### Target band gap for Al2GaInP4 (R3m), varying the biaxial strain in the (0001) plane

This search looks for the biaxial strain in the (0001) plane that brings the band gap of Al2GaInP4 (R3m) to 0.948 eV, within 0.030 eV, using PBEsol in the unnamed plane-wave code. Calculations are available at -3, -2, -1 and 0 % and at no other settings.

A first calculation at 0 % yields 1.179 eV.

Result too high at the extreme setting used first. Only one side is left to try, starting with −2 %: 0.894 eV.

The results at −2 % and 0 % bracket the target. A run at −1 %, in between, gives 1.047 eV.

No setting meets the target of 0.948 eV. The results of −2 % and −1 %, neighbouring settings, lie on either side of it, but neither is within the tolerance. Closest is −2 %, with 0.894 eV. A straight line between the two results reaches 0.948 eV at about −1.6 %.

Runs described so far, listed in the order made:

```
strain (%)  band gap (eV)
0                   1.179
−2                  0.894
−1                  1.047
```